### On the thickness of a film with (11-20) faces required for a given density of states near the Fermi level in TiWN2 (P-6m2)

The aim is to find the thickness of a film with (11-20) faces at which TiWN2 (P-6m2) has a density of states near the Fermi level of 0.678 states/eV per atom, to within 0.010 states/eV per atom. Calculations were carried out with PBE in CP2K 2026.2. Before these calculations, all structures were relaxed with PBEsol. Runs can be carried out at 4.3, 5.7, 7.1 and 8.5 Å and at no other settings.

Starting at 5.7 Å, the calculation returns 0.762 states/eV per atom. Being above the target, the first value does not by itself indicate how to proceed, so 7.1 Å is tried next and gives 0.678 states/eV per atom. This result is close enough to the target, within the stated tolerance, and the search ends at this point.